We are given 13 crystals of space group P3m1 and need one with a formation energy of -0.68 eV/atom, to within 0.03 eV/atom. Candidates are calculated one by one using PBE in SIESTA 5.4.2.

The mean atomic mass of each candidate is already known and listed below.

```
candidate,mean atomic mass (u)
Ag2AuSn,133
Al3SbAs2,59
PtRhRu2,125
Al2InB3N6,24
CoCu2AuSn4,107
Al4Sb3As,69
Al3GaIn2As6,69
YScGaN3,41
NbAlC2,36
HfTa3Al2C2,100
In3NiAg,102
Nb2CN,53
AlIn2SbAs2,88
```

Among crystals of space group P3m1, earlier results show that the formation energy is mostly higher where the mean atomic mass is higher. This rule guides the search.

1. Starting with HfTa3Al2C2, the calculation gives a formation energy of -0.62 eV/atom.
2. To bring the result down, the search picks a crystal with a lower mean atomic mass: AlIn2SbAs2 (88 u). It gives -0.23 eV/atom.
3. The value for AlIn2SbAs2 went the wrong way, which shows that mean atomic mass alone does not decide the outcome. We go on. To bring the value down, Nb2CN is calculated (mean atomic mass 53 u, lower): -0.48 eV/atom.
4. Next, a linear estimate gives a mean atomic mass of about 25 u, and Al2InB3N6, with 24 u, is the closest candidate left. It gives -0.70 eV/atom.

With this crystal the search ends after four runs.